**Which of the crystals that contain tin has the wanted effective hole mass?**

Among 9 crystals that contain tin, I look for one with an effective hole mass of 0.49 mₑ, allowing 0.08 mₑ either way. Each candidate is calculated separately with LDA in FLEUR MaX-R8.1. All structures come from an earlier relaxation with PBE. I start from the band gap of each candidate, known from earlier calculations:

```json
[
  {"candidate": "CaCdSn2O6 (R3)", "band gap (eV)": 1.62},
  {"candidate": "Si5SnC6 (P31m)", "band gap (eV)": 2.37},
  {"candidate": "SiSnC2 (P6_3mc)", "band gap (eV)": 1.08},
  {"candidate": "CdSnPb4Te6 (P-3m1)", "band gap (eV)": 0.49},
  {"candidate": "MgZnSn2O6 (R3)", "band gap (eV)": 1.73},
  {"candidate": "NaSnBr2Cl (P4/mmm)", "band gap (eV)": 0.41},
  {"candidate": "Hf2SnN4 (Imma)", "band gap (eV)": 1.28},
  {"candidate": "SnC7 (P-43m)", "band gap (eV)": 1.40},
  {"candidate": "HfSnO4 (P-4m2)", "band gap (eV)": 1.64}
]
```

I choose the next candidate using a trend from earlier results: in crystals that contain tin, a larger band gap mostly comes with a larger effective hole mass. First I calculate MgZnSn2O6, which gives 2.24 mₑ. To bring the value down, I go to a crystal with a smaller band gap: CdSnPb4Te6 (0.49 eV). It gives 0.18 mₑ. To bring the value up, I go to a crystal with a larger band gap: Hf2SnN4 (1.28 eV). It gives 0.55 mₑ. This is the crystal I was looking for, so the search ends here.